The question is which strain along [100] under uniaxial stress gives FeAs2 (Pnnm) a transverse strain of -0.72 %, within a tolerance of 0.08 %. Each step is a calculation with PBEsol, carried out in VASP. Because runs can only be performed at -3, -1.5, +1.5 and +3 %, the question comes down to choosing among these settings.

A first calculation at -1.5 % yields 0.40 %.

It is known that a crystal that is stretched in one direction usually shrinks across it. Since the value found so far is too high, the search shifts accordingly to +1.5 %, where the result is -0.40 %.

Fitting a straight line to the last two points puts the target near +2.7 %. At +3 %, the nearest setting available, the result is -0.75 %.

This result is close enough to the target of -0.72 %, and the search stops.